For CdS (zinc blende), where does the minimum direct gap hit 0.932 eV, to within 0.007 eV, as we vary the shear strain between [001] and [110]? We find out with PBEsol in VASP. Keep in mind, though, that runs are possible at 0, +1.5, +3 and +4.5 % and nowhere in between.

We start at 0 %, which gives 1.008 eV. The first run lay at the limit of the available settings, and its value is too high. Of the settings left, +1.5 % is taken next. The result is 0.978 eV. Following a straight line through the last two results lands us near +3.8 %. Running at the closest setting, +4.5 %, we get 0.911 eV. The linear estimate from the last two runs is about +3.6 %. We take +3 %, as close as we can get, which gives 0.946 eV. So +3 % and +4.5 % sit next to each other in the list of settings, and the target, 0.932 eV, falls between their results, yet neither is close enough. The best we can do is +3 %, which gives 0.946 eV. Drawing a straight line between the two results, the target would be reached at about +3.6 %.